# The strain normal to the plane of ZrHfTiN3 (P3m1) as a function of biaxial strain in the (0001) plane

To establish the biaxial strain in the (0001) plane that gives ZrHfTiN3 (P3m1) a strain normal to the plane of 1.03 %, within 0.20 %, a series of PET-MAD-S 1.6 calculations is run in UPET 0.3.1. Calculations are available only at -2.4, -1.2, +1.2 and +2.4 %.

The first run, at -2.4 %, gives 2.09 %. Because a crystal that is stretched in a plane usually gets thinner across it, a value that is too high points to +1.2 % as the next setting. This run gives -0.96 %. On a linear estimate from the last two points, the target would be met at about -1.1 %. A run at -1.2 %, the nearest setting available, gives 1.02 %. The value is thus close enough to the target of 1.03 %, and the search concludes.